Selection among crystals of space group R3c that contain oxygen by elastic constant C33

Problem: which of 8 crystals of space group R3c that contain oxygen has an elastic constant C33 of 266.16 GPa within 2.00 GPa? The elastic constant C33 is calculated one candidate at a time with rigid-ion Morse in LAMMPS.

Known mean nearest-neighbour distance of the candidates (earlier calculations):

| candidate | mean nearest-neighbour distance (Å) |
|---|---|
| NiSnO3 | 2.024 |
| CoSnO3 | 2.027 |
| MgTiO3 | 1.945 |
| ScAlO3 | 1.876 |
| ZnSiO3 | 1.772 |
| ZrZnO3 | 2.024 |
| MnSnO3 | 2.051 |
| ZrMnO3 | 2.096 |

In earlier results for crystals of space group R3c that contain oxygen, the elastic constant C33 mostly falls as the mean nearest-neighbour distance rises: a larger mean nearest-neighbour distance goes with a lower elastic constant C33. The candidates are chosen accordingly.

1. The first run, on ScAlO3, yields 302.47 GPa.
2. Too high. Next: NiSnO3, with a larger mean nearest-neighbour distance (2.024 Å). Result: 310.04 GPa.
3. Contrary to the guide, NiSnO3 moves the result away from the target. The mean nearest-neighbour distance is therefore not the only factor, and the search goes on. Since the value lies above the target, ZrMnO3 is chosen for its larger mean nearest-neighbour distance of 2.096 Å. It yields 266.66 GPa.

This is the crystal sought. The search is complete after three runs.